We look for the biaxial strain in the (001) plane at which Mn2SeS (P4mm) has a band gap of 0.566 eV. A result within 0.004 eV of this counts as a match. All runs use LDA in SIESTA. Before these calculations, the crystal structures had been relaxed with rVV10. Only the following settings are open to us for calculations: 0, +0.5, +1 and +1.5 %. Any answer must come from one of these.

Our first calculation is at 0 %, and the result is 0.509 eV.

A value that is too low at an extreme setting narrows the search a good deal: only the settings on one side are left. Following this, we move on to +1 %. The calculation gives 0.564 eV.

This is close enough to the target of 0.566 eV, so the search ends after two runs.